Finding the strain along [001] under uniaxial stress for a target transverse strain in Y2Hf2O7 (Fd-3m)

For Y2Hf2O7 (Fd-3m), the transverse strain depends on the strain along [001] under uniaxial stress. This search finds the strain along [001] under uniaxial stress that gives a transverse strain of -0.234 %, within 0.050 %. The calculations are done with r2SCAN in VASP 6.6.1. Runs are possible only at the following settings: -2, -1, +1 and +2 %.

A first calculation is made at -2 %. It returns 0.510 %. The current value is too high. It is known that a crystal that is stretched in one direction usually shrinks across it. The search therefore moves to -1 %, which gives 0.248 %. A linear estimate from the last two runs puts the target near +0.8 %. The closest setting that can be used is +1 %. It gives -0.249 %. The target of -0.234 % is reached within the tolerance. The search stops after three runs.

The table below lists all runs described above, in the order in which they were made.

<table>
<tr><th>strain (%)</th><th>transverse strain (%)</th></tr>
<tr><td>-2</td><td>0.510</td></tr>
<tr><td>-1</td><td>0.248</td></tr>
<tr><td>1</td><td>-0.249</td></tr>
</table>